To find the crystal among 8 crystals with the fluorite structure whose lattice parameter a is 5.5942 Å, within 0.0700 Å, the candidates were calculated one by one with CP2K at the LDA level. The mean atomic mass of every candidate is already known and is listed in the table below.

```
candidate  mean atomic mass (u)
GeO2                         35
ZrO2                         41
SiO2                         20
ZrS2                         52
ZrSe2                        83
NiSi2                        38
GePb2                       162
LaH2                         47
```

Previous results for crystals with the fluorite structure reveal a tendency for a higher mean atomic mass to accompany a larger lattice parameter a, and the candidates were chosen with this in mind.

The first calculation was done for NiSi2, and the result is 5.3364 Å. The result is too low, which points to a higher mean atomic mass. The next candidate is therefore ZrS2, with a mean atomic mass of 52 u, and it gives 6.1415 Å. Drawing a straight line through the last two results, the target would be reached at a mean atomic mass of about 42 u, so the nearest remaining candidate, ZrO2 (41 u), was calculated next and gives 5.0247 Å. According to a straight line through the last two results, a mean atomic mass of about 47 u should meet the target. The closest of the remaining crystals is LaH2, with 47 u, which gives 5.5679 Å. Since this result lies within the tolerance, this crystal is the one being looked for, and the search was complete after four runs.